Among 9 crystals that contain lithium, one with an effective hole mass of 0.54 mₑ (tolerance 0.01 mₑ) is sought. Each candidate is calculated in turn with PBEsol in GPAW.

Earlier calculations give the band gap of each candidate:

| candidate | structure | band gap (eV) |
|---|---|---|
| KNaLi2Te2 | Pccm | 2.271 |
| Na3Li3I2Cl4 | P2/m | 2.963 |
| NaLiY2Se4 | C2/m | 1.608 |
| LiGaSeS | P2/c | 0.895 |
| BaLiBi | P6_3/mmc | 0.404 |
| LiAl2AgTe4 | I-4 | 1.778 |
| LiTa2AgO6 | R32 | 1.756 |
| NaLiGa2Te4 | P-42c | 0.918 |
| SrLi4Se2I2 | P4/mmm | 2.048 |

The choice is guided by earlier results for crystals that contain lithium: a larger band gap mostly means a larger effective hole mass. First: LiTa2AgO6, giving 1.85 mₑ. The result is too high. BaLiBi, with the smaller band gap of 0.404 eV, follows and gives 0.11 mₑ. Linear estimate from the last two results: band gap about 0.738 eV. Closest remaining: LiGaSeS at 0.895 eV, result 0.54 mₑ. So this crystal is the one sought.